Among 11 crystals that contain sulfur, I searched for one with an effective electron mass within 0.02 mₑ of 0.32 mₑ, calculating the candidates one at a time with PBE+D3(BJ) in VASP. For each candidate, the minimum direct gap is already known from earlier calculations. I collect these values in the following table.

\begin{tabular}{lr}
\hline
candidate & minimum direct gap (eV) \\
\hline
AlGaSeS (P3m1) & 1.679 \\
La2SeS2 (P-3m1) & 1.953 \\
AsPS3 (C2/m) & 0.756 \\
HfSn2S6 (P-3m1) & 1.571 \\
Sc2Zn2S5 (P-3m1) & 1.714 \\
Sn4Se5S3 (P3m1) & 0.798 \\
GaInSeS (Pm) & 0.703 \\
ZrHf3Se4S4 (P3m1) & 0.629 \\
Zn3Bi2S2Cl8 (C2/m) & 2.813 \\
Hf3Se2S4 (P-3m1) & 1.327 \\
AlGa2InS4 (P3m1) & 1.560 \\
\hline
\end{tabular}

Among crystals that contain sulfur, earlier results show that those with a larger minimum direct gap mostly have a larger effective electron mass. I used this to guide the choice.

1. A first run for Hf3Se2S4 gives 0.53 mₑ.
2. That is too high, so I turned next to a crystal with a smaller minimum direct gap: GaInSeS, whose minimum direct gap is 0.703 eV. It gives 0.12 mₑ.
3. A straight line through the last two results puts the target at a minimum direct gap of about 1.007 eV. Of the remaining candidates, Sn4Se5S3 comes nearest, at 0.798 eV. It gives 0.31 mₑ.

So this is the crystal that the search was meant to find, reached after three runs.